Finding the right pressure for a chosen volume per atom in GeS (rock salt)

The goal is a volume per atom of 19.8 Å³ for GeS (rock salt), give or take 0.1 Å³. The question is what pressure gets there. We use PET-OMat-S calculations in UPET 0.3.1 to find out. Runs were possible at a fixed set of settings only. These were 0, 2.5, 5 and 7.5 GPa.

At 0 GPa, the calculation gives 20.1 Å³. The current value is too high. Here the physics helps, since pressure lowers the volume per atom. The next setting is therefore 5 GPa. It gives 18.8 Å³. The runs at 0 GPa and 5 GPa bracket the target. The next run is at 2.5 GPa, between them. The result is 19.4 Å³. No setting hits the target. 0 GPa and 2.5 GPa sit next to each other, and their results bracket 19.8 Å³. Both miss by more than the tolerance allows. 0 GPa comes closest, at 20.1 Å³. Drawing a straight line between them puts the target near 1.1 GPa.